Screening crystals of three elements for a given maximum zone-centre phonon frequency without LO shift

Among 12 crystals of three elements, I looked for one with a maximum zone-centre phonon frequency without LO shift of 802.0 cm⁻¹ (within 20.0 cm⁻¹), calculating candidates one by one with PBE in VASP. The bulk modulus of each candidate is known from earlier calculations and is listed below.

| candidate | structure | bulk modulus (GPa) |
|---|---|---|
| Zn2NiCu | Pmmm | 130.2 |
| Cd5Se4S | R3m | 46.7 |
| Ga3AsP2 | P3m1 | 70.5 |
| LiNi3C | Pm-3m | 162.0 |
| Ag4Br3Cl | Pm-3m | 39.7 |
| Ga6AsP5 | C2 | 73.7 |
| Sr4Bi2O | I4/mmm | 38.0 |
| Nb3CN2 | P-6m2 | 296.6 |
| SnSiO4 | P-42_1m | 205.1 |
| LiTaO3 | R3c | 122.7 |
| ZnHgS2 | R3m | 57.8 |
| RuOsAs4 | P2/m | 158.5 |

The choice of the next candidate is guided by earlier results for crystals of three elements, in which a higher bulk modulus mostly coincided with a higher maximum zone-centre phonon frequency without LO shift.

Starting with Ga3AsP2, the result is 354.2 cm⁻¹. Too low, so SnSiO4 was next, as its bulk modulus of 205.1 GPa is higher. The result was 815.7 cm⁻¹. This crystal is accordingly the one that was being looked for, and no further candidates need to be examined.